The question: at which share of Ge replaced by C does the formation energy of Si4Ge3Sn (Pm) reach 0.24 eV/atom, within 0.02 eV/atom? Calculations with PBEsol in GPAW answer it. Runs are available only at 0, 33.3, 66.7 and 100 %.

The starting point is 0 %. There the value is 0.07 eV/atom.

The first run used an extreme setting. Its value is too low. Only settings on one side remain. The next run uses 66.7 %. It gives 0.35 eV/atom.

Fitting a straight line to the last two runs gives about 40 %. So the next run is at 33.3 %. It gives 0.25 eV/atom.

The result is close enough to 0.24 eV/atom. The search is complete after three runs.